## Looking for the biaxial strain in the (001) plane that gives Nb4N3 (I4/mmm) the wanted mean nearest-neighbour distance

We want the mean nearest-neighbour distance of Nb4N3 (I4/mmm) at 2.181 Å, within 0.003 Å, and need the biaxial strain in the (001) plane that gets us there. Method: PET-OMat-S, program: UPET. The available settings are limited to -3.6, -2.4, -1.2 and 0 %, and the answer must be sought among these.

We started at -2.4 % and got 2.155 Å. 0 % is the next setting to try, since the current value is too low and stretching a crystal usually moves its atoms apart. It comes out at 2.198 Å. A straight line through the last two runs hits the target at about -0.9 %. The nearest available setting is -1.2 %, which gives 2.181 Å. That is within the tolerance, so the search stops here after three runs.